# Which biaxial strain in the (100) plane yields the wanted maximum zone-centre phonon frequency without LO shift in FeNi (P4/mmm)

The goal is the biaxial strain in the (100) plane at which FeNi (P4/mmm) has a maximum zone-centre phonon frequency without LO shift of 209.7 cm⁻¹, to within 4.0 cm⁻¹. Each run uses SevenNet-l3i5 in SevenNet 0.13.0. Calculations can be done for -1.5, 0, +1.5 and +3 % and for no other setting.

A first calculation at 0 % gives 235.9 cm⁻¹.

The value is too high, and one point gives no direction. A second run at -1.5 % gives 250.2 cm⁻¹.

A linear estimate from the last two points gives about +2.7 %. We run the closest available setting, +3 %, and get 196.1 cm⁻¹.

A straight line through the last two runs reaches the target near +1.9 %. The nearest available setting is +1.5 %, which gives 218.1 cm⁻¹.

+1.5 % and +3 % are neighbours, and the target of 209.7 cm⁻¹ falls between their results. Neither is close enough. The better of the two is +1.5 %, at 218.1 cm⁻¹. Between them, a straight line crosses 209.7 cm⁻¹ at about +2.1 %.

Here are all the runs, in the order they were done.

```json
[
  {"strain (%)": 0, "max. phonon at Γ, no LO shift (cm⁻¹)": 235.9},
  {"strain (%)": -1.5, "max. phonon at Γ, no LO shift (cm⁻¹)": 250.2},
  {"strain (%)": 3, "max. phonon at Γ, no LO shift (cm⁻¹)": 196.1},
  {"strain (%)": 1.5, "max. phonon at Γ, no LO shift (cm⁻¹)": 218.1}
]
```